In this exercise we ask at which share of Si replaced by Ga the maximum gap near the Fermi level of Si2N2O (Cmc2_1) reaches 4.721 eV, within 0.050 eV. We answer the question with LDA calculations in CP2K. The structures entering these calculations come from an earlier relaxation with PBEsol. The set of possible settings is fixed: runs can be made at 0, 8.33, 12.5 and 25 %, but not at any other value.

Our first run is at 8.33 %, and it comes out at 5.462 eV. Because the result is too high and a single run says nothing about the direction, we add a run at 0 %. The result is 5.686 eV.

Because the result moved away from the target, we switch to the opposite side and run at 12.5 %, which gives 5.176 eV. A linear estimate from the last two runs puts the target at roughly 23.7 %. The nearest setting available is 25 %, which gives 4.688 eV. The result is within the accepted tolerance, so we can stop.